A wanted ionisation energy among films with (100) faces that contain oxygen

Among 13 films with (100) faces that contain oxygen, the one with an ionisation energy of 8.459 eV, within 0.100 eV, is sought. The ionisation energy is calculated for one candidate at a time, with PBE in VASP. For each candidate, mean nearest-neighbour distance has already been calculated. The results are given in the table.

```
candidate       crystal structure    film  mean nearest-neighbour distance (Å)
ZnO(100)                 P4_2/mnm  11.2 Å                                 1.93
GeSnO4(100)               P-42_1m   7.0 Å                                 1.91
CdSnO3(100)                  C2/m   5.8 Å                                 2.12
LiNO2(100)                   Imm2   9.9 Å                                 1.45
MgNb2O6(100)              P-42_1m   9.5 Å                                 1.88
GeO2(100)                  rutile   6.7 Å                                 1.87
GaInO3(100)                  C2/m   6.5 Å                                 1.94
SiO2(100)                  Pna2_1   5.1 Å                                 1.63
Mg5CdO6(100)                 C2/m   9.2 Å                                 2.08
YNbO4(100)                   P2_1  10.4 Å                                 2.00
Sr2ZrSnO6(100)               I4/m   8.7 Å                                 2.13
TiSiO4(100)                  Cmmm   9.5 Å                                 1.79
SnSiO4(100)                  P2_1   9.3 Å                                 1.70
```

Earlier results for films with (100) faces that contain oxygen show that those with a larger mean nearest-neighbour distance mostly have a lower ionisation energy. This is used to guide the choice. First, TiSiO4(100) is calculated. The result is 7.452 eV. This is too low. So a crystal with a smaller mean nearest-neighbour distance is taken next: SiO2(100), with 1.63 Å. It gives 8.397 eV. The target of 8.459 eV is met by this crystal. The search stops here.